We seek the uniaxial strain along z at which CdSe (zinc blende) has a volume per atom of 27.27 Å³, within 0.05 Å³. The calculations use LDA in the unnamed plane-wave code. We can run the calculation at -3, -2.5, -1.5, -1, -0.5, 0, +0.5, +1, +1.5, +2.5 and +3 %, and at no other setting.

First run: at 0 %, the value is 27.10 Å³. The value so far is too low. We know that stretching a crystal usually gives it more volume. The next setting is therefore +1 %. It gives 27.37 Å³. A straight line through the last two runs reaches the target at about +0.63 %. The nearest available setting is +0.5 %. It gives 27.24 Å³. This is within the tolerance. The search ends.

All runs from the steps above are collected below in the order in which they were made.

| strain (%) | volume per atom (Å³) |
|---|---|
| 0 | 27.10 |
| 1 | 27.37 |
| 0.5 | 27.24 |